## Adjusting the share of S replaced by Se to set the lattice parameter a of LiS (P6_3/mmc)

Calculations with r2SCAN in GPAW 26.7.0 were made to find at which share of S replaced by Se the lattice parameter a of LiS (P6_3/mmc) would come to 4.21 Å, with a tolerance of 0.01 Å. Calculations could be performed at 0, 25, 50, 75 and 100 %, and at these settings alone.

At 75 %, the first calculation yielded 4.15 Å. As the result lay below the target and the direction was not yet known, a second run was made at 100 %. This gave 4.21 Å. This lay within the tolerance of the target, and the search ended there after two runs.